Screening crystals of three elements for a target minimum direct gap

Using PBEsol+U in Quantum ESPRESSO, we calculate the minimum direct gap of 10 crystals of three elements in sequence until one reaches 2.5 eV within 0.1 eV. All structures had been relaxed with PBEsol prior to these calculations. Each candidate's mean atomic mass, known in advance, is given in the table.

\begin{tabular}{lr}
\hline
candidate & mean atomic mass (u) \\
\hline
TiGeO4 (P6\_3) & 30.75 \\
Zn2SeS (P3m1) & 60.45 \\
CaIn2Te4 (I-4) & 111.45 \\
InCuO2 (R-3m) & 52.59 \\
ZnCdTe2 (P3m1) & 108.25 \\
PbTiO3 (R3m) & 60.61 \\
TiSiO4 (Fmmm) & 23.32 \\
BaTiO3 (P4mm) & 46.64 \\
HfTiO4 (I4\_1md) & 48.39 \\
Hf3SnO8 (I-42m) & 65.18 \\
\hline
\end{tabular}

Earlier results for crystals of three elements show that a higher mean atomic mass mostly goes with a smaller minimum direct gap, which guides the choice of candidates.

For Zn2SeS, the first candidate, the minimum direct gap comes out as 1.5 eV.

This is too low, so a crystal with a lower mean atomic mass follows: TiGeO4, with 30.75 u. It gives 4.6 eV.

Drawing a straight line through the last two results suggests a mean atomic mass near 50.87 u. The nearest remaining candidate is InCuO2 (52.59 u), giving 1.4 eV.

A straight line through the last two results puts the target at a mean atomic mass of about 45.08 u. Of the remaining candidates, BaTiO3 comes nearest (46.64 u) and gives 2.5 eV.

This crystal meets the target of 2.5 eV within the tolerance, so the search stops here.